Problem: find the strain along [110] under uniaxial stress for which the calculated volume per atom of Al5Ni3Cu2 (P4/mmm) lies within 0.01 Å³ of 12.36 Å³. Method: PET-OMat-S, in UPET. Only the following settings are available for runs: -3, -1.5, 0, +1.5 and +3 %.

We begin at +3 % and obtain 12.62 Å³.

The value so far is too high. Since stretching a crystal usually gives it more volume, the next setting should be 0 %. The run at 0 % gives 12.46 Å³.

Drawing a straight line through the last two results, we expect the target near -1.9 %. We run at -1.5 %, the closest setting available, and obtain 12.41 Å³.

A straight line through the last two runs reaches the target at about -3.0 %. The nearest available setting is -3 %, which gives 12.36 Å³.

We have reached the target of 12.36 Å³ within the tolerance, which ends the search.